# Searching crystals that contain germanium for a target mean nearest-neighbour distance

This search looks among 10 crystals that contain germanium for one whose mean nearest-neighbour distance equals 1.83 Å, within 0.04 Å. Candidates are calculated one after the other with PBE in GPAW 26.7.0.

The following table gives the mean atomic mass of every candidate, which is known in advance.

| candidate | structure | mean atomic mass (u) |
|---|---|---|
| LiCd2Ge | F-43m | 76 |
| GePb2C | P3m1 | 125 |
| TiSi4GeN8 | I-4 | 25 |
| Ru4GeSn | P-6 | 99 |
| SiGe2 | Pm | 58 |
| Ti3Pt3SiGe2 | P3m1 | 100 |
| ZrSi2GeO8 | P2/m | 29 |
| Ti4Si3Ge | P2/m | 44 |
| LaCdGe | P-6m2 | 108 |
| Ni3PdSiGe | Pmma | 64 |

Previous results for crystals that contain germanium point to a common trend, in which candidates with a higher mean atomic mass mostly have a larger mean nearest-neighbour distance. This trend is used to pick the next candidate. The first calculation is for Ni3PdSiGe. Its mean nearest-neighbour distance comes out as 2.39 Å. Because the value is too high, the search turns to TiSi4GeN8, which has a lower mean atomic mass (25 u). The calculation gives 1.78 Å. By a straight line through the two latest results, the target lies near a mean atomic mass of 28 u. So next is ZrSi2GeO8, at 29 u: 1.85 Å. With this result inside the tolerance, the crystal is identified, and the workflow stops after three runs.